**Locating the pressure at which TiNbW2C4 (Pmm2) attains a prescribed lattice parameter c**

Calculations with LAK in VASP 6.6.1 are used to determine the pressure at which TiNbW2C4 (Pmm2) attains a lattice parameter c of 5.1282 Å, to within 0.0050 Å. It should be kept in mind that the available settings are restricted to 0, 5, 10 and 15 GPa, and no calculation can be performed between or beyond them.

The first run, at 10 GPa, gives 5.1597 Å.

It is known that pressure usually shortens the lattice parameters. With the current value too high, this fixes the side on which the search must continue, and the run with 15 GPa returned 5.1297 Å. This meets the target 5.1282 Å within the tolerance, which concludes the search after two runs.